At what strain along [11-20] under uniaxial stress does the band gap of Si4Ge (R3m) reach 0.459 eV, within 0.010 eV? We answer this with PBE calculations in CP2K 2026.2. The geometries used here come from an earlier relaxation with PBEsol. We can carry out calculations at -2.25, -1.5, -0.75 and 0 %, and at no other settings.

Starting at 0 %, we obtain 0.624 eV. Starting from an extreme setting gave a value above the target. That leaves only the settings on one side, and −0.75 % comes next, at 0.541 eV. Linearly, the target should lie near −1.49 %. The closest setting available is −1.5 %, and it gives 0.453 eV. Close enough to 0.459 eV, so the search is complete.